A target Young's modulus among crystals of space group I-4m2

Using LAMMPS with EAM, we calculate the Young's modulus of 13 crystals of space group I-4m2 one at a time until one comes within 3 GPa of 145 GPa. From earlier calculations, we have the following values of volume per atom for the candidates.

| candidate | volume per atom (Å³) |
|---|---|
| Cu2AgPt | 13.578 |
| FeCoPt2 | 12.829 |
| Ni2AuPd | 13.613 |
| FeCo2Ni | 11.195 |
| CoNi2Pd | 12.109 |
| AlCuPt2 | 13.966 |
| CoNi2Cu | 11.175 |
| NiCu2Ag | 13.318 |
| CoCuPt2 | 12.847 |
| Ni2PdPt | 12.781 |
| FeCoPd2 | 13.234 |
| FeCoNi2 | 11.141 |
| CoNiPt2 | 12.766 |

Among crystals of space group I-4m2, earlier results indicate that the volume per atom and the Young's modulus tend to move in opposite directions. This is used to guide the choice.

The search opens with FeCoNi2, and its Young's modulus is 167 GPa.

Too high, so a larger volume per atom is called for. The next choice is CoNi2Pd, at 12.109 Å³, and it yields 153 GPa.

From a linear estimate based on the last two results, the target lies at a volume per atom of about 12.662 Å³. Among those left, CoNiPt2 is nearest (12.766 Å³) and gives 165 GPa.

Here the trend fails: CoNiPt2 lands further from the target, so factors other than the volume per atom must play a part. The search goes on. Since the result is above the target, the next candidate should have a larger volume per atom. We pick NiCu2Ag (13.318 Å³), which gives 57 GPa.

A linear estimate from the last two results points to a volume per atom near 12.868 Å³. The nearest remaining candidate is CoCuPt2, at 12.847 Å³, which yields 161 GPa.

That is too high, so we turn to a crystal with a larger volume per atom: FeCoPd2, whose volume per atom is 13.234 Å³. It gives 147 GPa.

It therefore matches the target of 145 GPa, and the search is complete.